At what biaxial strain in the (0001) plane does the mean nearest-neighbour distance of GaInSbN (R3m) reach 2.1863 Å, to within 0.0008 Å? This is answered with a series of PBEsol calculations in Quantum ESPRESSO. Runs are possible at 0, +0.8, +1.6 and +2.4 % and at no other setting.

The first run, at 0 %, gives 2.1810 Å.

Because stretching a crystal usually moves its atoms apart and the current value is too low, the workflow selects +0.8 % as the next setting. It returns 2.1861 Å. This lies within the tolerance, so the search ends.